Which of 11 crystals of space group P6_3/mmc has a mean nearest-neighbour distance of 2.6264 Å, within 0.0300 Å? We calculate mean nearest-neighbour distance for one candidate at a time, at the r2SCAN level with VASP 6.6.1.

For every candidate, mean atomic mass is known in advance:

\begin{tabular}{lr}
\hline
candidate & mean atomic mass (u) \\
\hline
Co2Sn & 78.86 \\
LiHg3 & 152.18 \\
RuPbO3 & 71.25 \\
SrTiO3 & 36.70 \\
Li3Bi & 57.45 \\
Al2Re & 80.06 \\
NaAgAs & 68.59 \\
Hf2S & 129.68 \\
TaGa & 125.34 \\
NaLiS2 & 23.51 \\
MoAs & 85.44 \\
\hline
\end{tabular}

The choice of candidates relies on a trend from earlier results for crystals of space group P6_3/mmc: a higher mean atomic mass mostly goes with a larger mean nearest-neighbour distance.

We begin with RuPbO3, obtaining 2.1151 Å.

A higher mean atomic mass is needed, and LiHg3 (152.18 u) is calculated next, returning 2.9793 Å.

Next comes TaGa, whose mean atomic mass of 125.34 u is closest to the linear estimate of 119.13 u. Its result is 2.5548 Å.

From a straight line through the two latest points, the target lies near a mean atomic mass of 129.87 u. We calculate Hf2S, at 129.68 u, and obtain 2.6220 Å.

Matching the target of 2.6264 Å, this crystal is the one sought, found after four runs.